Our goal is a crystal with a band gap of 3.484 eV, within 0.200 eV, among 9 crystals of space group C222. With r2SCAN in VASP 6.6.1, we calculate one candidate at a time until we find one. The crystal structures used here had been relaxed beforehand with PBE.

Below you find the mean atomic mass of each candidate, taken as known before the search starts.

| candidate | mean atomic mass (u) |
|---|---|
| Cr2MoGe6 | 70.64 |
| Ge2SnO6 | 40.00 |
| Zr2HfTiO8 | 44.73 |
| TiSi2O6 | 22.23 |
| ZrSi2O6 | 27.04 |
| HfSi2O6 | 36.74 |
| HfTiGe2O8 | 41.63 |
| Si2Ge3Pb | 80.21 |
| ZrTi2MoSi8 | 42.30 |

We can guide the search with a trend seen in earlier results for crystals of space group C222: where the mean atomic mass is higher, the band gap is mostly smaller.

We start with ZrTi2MoSi8, whose band gap comes out as 0.000 eV. Because the value is below the target, we look for a lower mean atomic mass and take TiSi2O6 (22.23 u). Its result is 4.564 eV. A straight line through the last two results puts the target at a mean atomic mass of about 26.98 u. Of the candidates left, ZrSi2O6 is closest, at 27.04 u. It gives 5.540 eV. The rule of thumb fails for ZrSi2O6, whose result lies further from the target than before. The mean atomic mass alone does not settle the matter, and we carry on. Since we are above the target, the next candidate should have a higher mean atomic mass. We choose HfTiGe2O8, whose mean atomic mass is 41.63 u, and get 3.339 eV. This is the crystal we wanted, found after four runs.